For BN (zinc blende), the aim is to find the volume per atom at which the pressure comes to -2.9 GPa, within 0.3 GPa, using HSE06 calculations in VASP. Only the settings 5.501, 5.64, 5.815, 5.825, 5.864, 5.875, 5.95, 5.953, 5.979, 5.989, 6.163 and 7.841 Å³ were available for the runs.

First, 5.953 Å³ is tried, giving -8.7 GPa.

It is known that a smaller volume means a higher pressure. With the present value too low, the next run therefore uses 5.95 Å³, which yields -8.5 GPa.

A straight line through the last two runs reaches the target at about 5.866 Å³. The nearest available setting is 5.864 Å³, and it gives -3.0 GPa.

This is within the tolerance, so the search ends here.

In the table below, the runs described above appear in the order in which they were carried out.

| volume per atom (Å³) | pressure (GPa) |
|---|---|
| 5.953 | -8.7 |
| 5.95 | -8.5 |
| 5.864 | -3.0 |